Using Quantum ESPRESSO with LDA, candidates among 17 crystals of space group I-42d are calculated one by one until one has a band gap of 1.540 eV, within 0.100 eV. Listed here: mean nearest-neighbour distance for every candidate, taken from earlier calculations.

| candidate | mean nearest-neighbour distance (Å) |
|---|---|
| MgSiAs2 | 2.4064 |
| Be2TeSe | 2.2641 |
| ZnGeP2 | 2.3164 |
| InAlN2 | 1.9487 |
| AlAuSe2 | 2.4338 |
| CuBS2 | 1.9989 |
| Ga2AsP | 2.3611 |
| MgSiN2 | 1.8256 |
| MgGeP2 | 2.3629 |
| GaAgTe2 | 2.6389 |
| LiPN2 | 1.7382 |
| Mg2TeSe | 2.6034 |
| MgGeN2 | 1.9099 |
| MgGeAs2 | 2.4618 |
| CuGeP2 | 2.2365 |
| CdGeP2 | 2.3674 |
| CO2 | 1.3841 |

Among crystals of space group I-42d, a larger mean nearest-neighbour distance mostly goes with a smaller band gap, according to earlier results. The choice follows this.

Beginning with MgGeP2 gives 1.245 eV.

The result is below target. Next comes ZnGeP2, whose mean nearest-neighbour distance is smaller at 2.3164 Å, and it gives 1.027 eV.

The rule of thumb fails for ZnGeP2: its result lies further off. The mean nearest-neighbour distance is only a rough guide. To bring the value up, CuGeP2 is chosen (mean nearest-neighbour distance 2.2365 Å, smaller). Result: 0.000 eV.

For CuGeP2 the value went the wrong way. The mean nearest-neighbour distance alone does not decide the outcome. To bring the value up, InAlN2 is chosen (mean nearest-neighbour distance 1.9487 Å, smaller). Result: 1.487 eV.

This crystal fits the target, and the search ends after four runs.